A crystal with a band gap of 3.386 eV, to within 0.100 eV, is to be found among 10 crystals that contain lithium. Each candidate is calculated in turn with G0W0@r2SCAN in VASP. The structures used here were obtained beforehand by relaxation with HSE06.

For all candidates, the mean atomic mass is known beforehand. The values are listed below.

\begin{tabular}{lrr}
\hline
candidate & structure & mean atomic mass (u) \\
\hline
Li8GeSnO8 & Amm2 & 20.83 \\
Li3NbO4 & I-43m & 22.22 \\
Li3AlGa2O6 & Cm & 23.60 \\
Li3BiO4 & I-43m & 36.72 \\
Li3TaO4 & I-43m & 33.22 \\
Li8SiSnO8 & Amm2 & 18.35 \\
Li8ZrSnO8 & Amm2 & 21.86 \\
Li8TiSnO8 & Amm2 & 19.45 \\
Li9BiSb2 & Immm & 42.91 \\
Li8SnPbO8 & Amm2 & 28.30 \\
\hline
\end{tabular}

The choice was guided by earlier results for crystals that contain lithium, in which the band gap is mostly smaller where the mean atomic mass is higher.

1. Li8TiSnO8 is calculated first. A band gap of 6.095 eV is obtained.
2. With the result too high, Li8SnPbO8 is taken next, as its mean atomic mass of 28.30 u is higher. It gives 4.136 eV.
3. A straight line through the last two results puts the target at a mean atomic mass of about 31.69 u. Of the remaining candidates, Li3TaO4 comes closest (33.22 u), and it gives 6.942 eV.
4. Against expectation, Li3TaO4 gives a value further from the target. The mean atomic mass thus does not account for everything, and further candidates are calculated. A crystal with a higher mean atomic mass is required, as the last value is too high. Li9BiSb2, whose mean atomic mass is 42.91 u, yields 1.218 eV.
5. The straight line through the two latest results indicates a mean atomic mass of about 39.24 u. Among those left, Li3BiO4, at 36.72 u, is nearest. It yields 3.326 eV.

The target 3.386 eV is thereby met, so this crystal was taken as the one looked for.